Finding the pressure that gives BeO (wurtzite) the wanted band gap

This memo describes a search for the pressure at which BeO (wurtzite) has a band gap of 8.88 eV, within 0.04 eV. Each run is a calculation with LDA in ABINIT. Calculations can be run only at the following settings: 0, 5, 10 and 20 GPa.

The search begins at 0 GPa. The result is 8.04 eV. The starting setting sat at the edge of what is available, and the value it produced is too low. That leaves only settings on one side. Running 10 GPa next gives 8.49 eV. From the last two runs, a linear estimate places the target near 18.7 GPa. The run at 20 GPa, the nearest available setting, gives 8.89 eV. That is within the accepted range of the target, so the search finishes here.